Task: among 13 crystals with the rock-salt structure, find one with a band gap of 7.3 eV, within 0.2 eV. The band gap is calculated one candidate at a time with PBE0@PBE in GPAW. Geometries were taken from PBEsol relaxations done before these calculations.

Known in advance, the mean atomic mass of each candidate is listed below:

\begin{tabular}{lr}
\hline
candidate & mean atomic mass (u) \\
\hline
SrS & 59.8 \\
SrTe & 107.6 \\
CaSe & 59.5 \\
BaTe & 132.5 \\
MgO & 20.2 \\
CsCl & 84.2 \\
KH & 20.1 \\
AgBr & 93.9 \\
SrSe & 83.3 \\
KCl & 37.3 \\
RbH & 43.2 \\
MgSe & 51.6 \\
LiH & 4.0 \\
\hline
\end{tabular}

The choice rests on earlier results for crystals with the rock-salt structure. There, the band gap is mostly smaller where the mean atomic mass is higher.

To begin, BaTe was calculated. It gives 2.9 eV. The last result is below the target, so the search moves to a lower mean atomic mass. KCl, with 37.3 u, gives 7.4 eV. The search ends here, after two runs. This crystal is the one sought.